Which of 14 films that contain yttrium has an ionisation energy of 7.2 eV, within 0.1 eV? We calculate the ionisation energy of one candidate at a time with PBE in VASP. From earlier calculations, the band gap of each candidate is known. The values are as follows.

| candidate | crystal structure | film | band gap (eV) |
|---|---|---|---|
| Y2O3(0001) | R-3c | 12.7 Å | 2.2 |
| La2LuYO6(010) | Cm | 3.8 Å | 2.8 |
| YNbO4(001) | P2/c | 8.0 Å | 3.6 |
| Y2ZrCdO6(001) | P2_1/c | 5.8 Å | 2.2 |
| YTaPb2O6(010) | Amm2 | 9.3 Å | 2.5 |
| KYS2(11-20) | R-3m | 4.0 Å | 3.0 |
| YScO3(100) | Pnma | 5.7 Å | 3.1 |
| Y2Te2O(11-20) | P-6m2 | 6.0 Å | 0.7 |
| YClO(100) | P4/nmm | 3.9 Å | 4.9 |
| NaYO2(11-20) | R-3m | 5.1 Å | 1.9 |
| Y2Si2SO6(110) | – | 11 Å, S at the surface | 4.2 |
| YSc2GaIn2N6(110) | – | 10 Å, Ga at the surface | 0.5 |
| Y4CdAs4S(11-20) | R3m | 6.8 Å | 0.8 |
| LiYNCl(11-20) | R3m | 3.5 Å | 1.9 |

In earlier results for films that contain yttrium, candidates whose band gap is larger mostly have an ionisation energy that is higher. This guides which one the search tries.

The first candidate is YTaPb2O6(010), and its ionisation energy comes out at 6.1 eV.

The result falls short. The next candidate, YNbO4(001), has a larger band gap of 3.6 eV and yields 7.2 eV.

The result meets the target of 7.2 eV, so this crystal is the answer.